Goal: among 8 crystals that contain aluminium, find one with a formation energy of -0.322 eV/atom within 0.020 eV/atom. Each candidate is calculated in turn with PET-OMat-S using UPET.

Earlier calculations give the mean nearest-neighbour distance of each candidate:

| candidate | structure | mean nearest-neighbour distance (Å) |
|---|---|---|
| HfAlCu2 | P4mm | 2.61 |
| Al3Ga3As2N4 | Pmm2 | 2.05 |
| EuAl2In2 | Imm2 | 2.86 |
| Al2CdSe4 | spinel | 2.60 |
| LiAlS2 | I-42d | 2.32 |
| Al3Pt | R-3m | 2.66 |
| TiAl3 | P6_3/mmc | 2.76 |
| AlGa4As5 | I-4 | 2.49 |

Guiding the choice is a trend from earlier results for crystals that contain aluminium: those with a larger mean nearest-neighbour distance mostly have a higher formation energy.

A first calculation, for Al3Pt, returns -0.407 eV/atom.

That is too low, so a crystal with a larger mean nearest-neighbour distance is next: TiAl3, whose mean nearest-neighbour distance is 2.76 Å. It gives -0.325 eV/atom.

This crystal is the one sought, matching -0.322 eV/atom. The search ends after two runs.